Calculations with PBEsol in PySCF are carried out at several settings of biaxial strain in the (001) plane in order to determine where the band gap of CsSnBr3 (cubic perovskite) reaches 0.51 eV, within 0.01 eV. Runs can be carried out at 0, +0.8, +1.6 and +2.4 % only.

Starting at 0 %, the value obtained is 0.39 eV. With the first run placed at the limit of the range and its value below the target, the choice of direction is fixed. The workflow proceeds to +0.8 %, for which the result is 0.43 eV.

From the last two points, a linear estimate puts the target at roughly +2.40 %. Using +2.4 %, the nearest available setting, the calculation gives 0.50 eV. The result matches the target within the tolerance, and the workflow stops after three runs.